### Crystals of space group Pmm2: looking for a given maximum zone-centre phonon frequency without LO shift

This search goes through 11 crystals of space group Pmm2 to find one with a maximum zone-centre phonon frequency without LO shift of 660.8 cm⁻¹ within 9.0 cm⁻¹. Candidates are calculated one by one using WC in SIESTA 5.4.2. Before starting, here is the mean atomic mass of every candidate, taken as known.

```
candidate  mean atomic mass (u)
Pb4TeSe2S                 143.3
HgPbTeSe                  153.6
CdHgTeSe                  129.9
MgZnTeSe                   74.1
GaInSbP                    84.3
Ge4TeSe2S                  76.0
Sn4TeSe2S                  99.1
GaInSbAs                   95.3
TaNb2VN4                   59.2
GaIn3As3P                  83.7
GaIn3As3N                  81.6
```

The choice is guided by what earlier results show for crystals of space group Pmm2: where the mean atomic mass is higher, the maximum zone-centre phonon frequency without LO shift is mostly lower.

1. Our first candidate, GaIn3As3N, gives a maximum zone-centre phonon frequency without LO shift of 393.3 cm⁻¹.
2. The value is below the target, so we go to a lower mean atomic mass. TaNb2VN4, with 59.2 u, gives 655.9 cm⁻¹.

That matches the target within the tolerance, and the search ends with this crystal.